# Progress on finding a wanted mean nearest-neighbour distance among crystals of three elements

This report follows a search among 11 crystals of three elements. The target is a mean nearest-neighbour distance of 2.19 Å within 0.04 Å, and we calculate each candidate with PBEsol in GPAW 26.7.0. We already know the mean atomic mass of all candidates, as the following table shows.

| candidate | structure | mean atomic mass (u) |
|---|---|---|
| PdPt3Si4 | Pm | 100 |
| AlGaRu2 | P4/mmm | 75 |
| Li2AuP | P6_3/mmc | 60 |
| Zr2CN | R3m | 52 |
| GaIn2As3 | P3m1 | 87 |
| Cs2Pb3Bi | R-3m | 183 |
| Ni3AuSn4 | P2/m | 106 |
| CsGaTe2 | C2/c | 114 |
| LiLuCu2 | Heusler | 77 |
| RbK5Br6 | C2/m | 63 |
| Si6SnPb | R3m | 62 |

For crystals of three elements, earlier results show that the mean nearest-neighbour distance mostly rises with the mean atomic mass, with a higher mean atomic mass giving a larger mean nearest-neighbour distance. This steers the search.

For LiLuCu2, the first candidate, we get 2.76 Å. We are above the target and move to a lower mean atomic mass: Zr2CN, at 52 u, yields 2.14 Å. A linear estimate from the last two results suggests a mean atomic mass of roughly 54 u. The closest remaining candidate is Li2AuP, with 60 u, whose calculation yielded 2.51 Å. With three runs complete, we find no crystal that meets the goal of 2.19 Å. The data and the guiding rule call for a mean atomic mass from 52 u to 60 u, and no untried candidate lies in that window. The closest we get is 2.14 Å, for Zr2CN.